We look for the share of Te replaced by Se at which GaTe (single layer) has a band gap of 2.52 eV (to within 0.03 eV), using HSE06+D3(BJ) in VASP 6.6.1. The crystal structures were relaxed beforehand with PBE. Runs can be performed at 0, 33.3, 50, 83.3 and 100 %, but not at any intermediate setting.

At 0 %, the first result is 2.12 eV.

The first run used an end setting of the range and gave a value that is too low, so only settings on one side remain. We therefore continue with 50 %, which gives 2.17 eV.

The trend is right but the step was too short, so we run at 83.3 % and get 2.54 eV.

The result falls within the tolerance, and no further runs are needed.

Interpolated between the runs, 2.52 eV is reached at roughly 81.5 %.